Looking through crystals that contain oxygen for a given band gap

So here's the problem: of 12 crystals that contain oxygen, which one has a band gap of 1.2 eV, to within 0.1 eV? We'll compute the band gap one candidate at a time, with PBEsol+D3(BJ) in VASP 6.6.1. One thing to keep in mind: the structures were relaxed beforehand with a different method, PBE. Here's the mean atomic mass of each candidate, known before we start.

| candidate | structure | mean atomic mass (u) |
|---|---|---|
| AlInO3 | Cc | 37.96 |
| Zn3Cd2O5 | R3m | 50.10 |
| GeSnO4 | P2 | 42.56 |
| MgZn4SnO6 | P3m1 | 41.71 |
| SiGe2Sn3O12 | P2 | 40.08 |
| AlInO3 | C2/m | 37.96 |
| ZnCdO2 | P3m1 | 52.45 |
| GaIn3Cd2O8 | R-3m | 54.79 |
| Zn2Al3GaO8 | Cm | 29.24 |
| MgZn4CdO6 | P3m1 | 41.19 |
| Si2GeSn3O12 | P2 | 37.61 |
| La2CuO4 | I4/mmm | 57.91 |

We can lean on what is known for crystals that contain oxygen. There, those with a higher mean atomic mass have mostly shown a smaller band gap, and this guides the choice.

So we try La2CuO4 first, and the band gap is 0.0 eV. The result is below the target, so we pick a crystal with a lower mean atomic mass, namely Zn3Cd2O5 at 50.10 u, and get 0.0 eV. Too low. We go to a lower mean atomic mass and take SiGe2Sn3O12, whose mean atomic mass is 40.08 u. That gives 2.3 eV. A linear estimate from the last two results points to a mean atomic mass of roughly 44.87 u. So we take GeSnO4, whose mean atomic mass is 42.56 u, and get 2.2 eV. We've now done four runs, and it's worth stepping back. The pattern in the results, together with the search rule, points to a mean atomic mass between 42.56 u and 50.10 u. When we check the candidates we haven't run yet, none of them has a value there. So we stop here without a match, and the closest result remains 2.2 eV for GeSnO4.